The aim here is to find the pressure at which YN (rock salt) has a volume per atom of 13.83 Å³, to within 0.04 Å³, using LDA in the unnamed plane-wave code. We can run calculations at -2, 0, 0.9, 2.1, 4.5, 9, 15 and 30 GPa, and at no other settings.

A first calculation at 15 GPa yields 13.04 Å³.
It is well established that pressure lowers the volume per atom. With the current value too low, the sensible next choice is 0.9 GPa, and it yields 13.93 Å³.
A linear estimate from the last two results puts the target near 2.48 GPa. We therefore run at 2.1 GPa, the closest available setting, and obtain 13.84 Å³.
With the result inside the tolerance around the target of 13.83 Å³, the search is complete.